Which biaxial strain in the (10-10) plane gives AlN (wurtzite) a volume per atom of 10.612 Å³, within 0.010 Å³? We find out by calculation with PBEsol in GPAW 26.7.0. Only the settings -0.5, 0, +0.5 and +1 % are open to us.

At 0 %, the first run yields 10.535 Å³. At this point the value is too low. A known fact helps here: stretching a crystal usually gives it more volume. It points the search toward +1 %. The value for +1 % is 10.677 Å³. A straight line through the last two runs reaches the target at about +0.54 %. The nearest available setting is +0.5 %. It gives 10.606 Å³. The target was 10.612 Å³. This result lies within the tolerance, so we stop after three runs.